We search 11 crystals that contain gadolinium for a volume per atom of 15.1 Å³, within 0.7 Å³, calculating one candidate at a time with PBE+U in VASP 6.6.1. Below we list the mean atomic mass of the candidates, known beforehand.

```
candidate            mean atomic mass (u)
SrGdSi4N7 (P6_3mc)                   35.0
GdGa4Fe9B (I4/mcm)                   63.3
Gd8BiSb5 (I-4)                      148.3
GdBN2 (R-3c)                         49.0
GdNi4Sn2 (P4_2/mnm)                  89.9
GdRh6Si4 (P-6m2)                     80.6
BaGd2B18 (P4/mmm)                    30.8
Gd2ZnBi2 (Ibam)                     159.6
GdNi2Ge (P6_3/mmc)                   86.8
Gd3Ru8B2C4 (Fmmm)                    79.4
Gd2Ga2Fe15C3 (R-3m)                  60.3
```

The choice follows a trend seen in earlier results for crystals that contain gadolinium. Those with a higher mean atomic mass mostly have a larger volume per atom. For Gd3Ru8B2C4, our first candidate, the volume per atom is 13.3 Å³. We need a higher value, so we choose GdNi4Sn2, with a higher mean atomic mass of 89.9 u. Its result is 16.6 Å³. Joining the last two results with a straight line, we expect the target near a mean atomic mass of 85.1 u. The nearest candidate left is GdNi2Ge, with 86.8 u. It yields 15.8 Å³. The result lies within the tolerance of the target, which makes this the crystal we seek.